This example searches 9 crystals that contain germanium for an effective hole mass of 0.8 mₑ, within 0.1 mₑ. Using VASP with PBEsol, we calculate the candidates one by one. The table below lists the minimum direct gap of each candidate, taken from earlier calculations.

| candidate | minimum direct gap (eV) |
|---|---|
| Si5GeN8 (F-43m) | 3.468 |
| HfSi2Ge4SnO16 (C2/m) | 2.132 |
| SiGe2 (Imm2) | 0.973 |
| ZnGeN2 (I-42d) | 1.601 |
| Si7Ge3 (I-4m2) | 0.298 |
| Ge2PbTe3 (P-3m1) | 0.431 |
| Si5Ge6Sn (C2) | 0.489 |
| SiGe2C3 (P3m1) | 2.091 |
| ZrGeO4 (P-42_1m) | 2.523 |

Earlier results for crystals that contain germanium show that those with a larger minimum direct gap mostly have a larger effective hole mass, and this guides the choice of candidates.

Our first choice is Ge2PbTe3, and its effective hole mass turns out to be 0.1 mₑ. As the value falls short of the target, a crystal with a larger minimum direct gap is chosen next. This is ZnGeN2, at 1.601 eV, and the result is 0.4 mₑ. A straight line through the last two results puts the target at a minimum direct gap of about 3.161 eV. Of the remaining candidates, Si5GeN8 comes nearest, with 3.468 eV, and gives 0.8 mₑ. That is close enough to 0.8 mₑ, and the search ends with this crystal.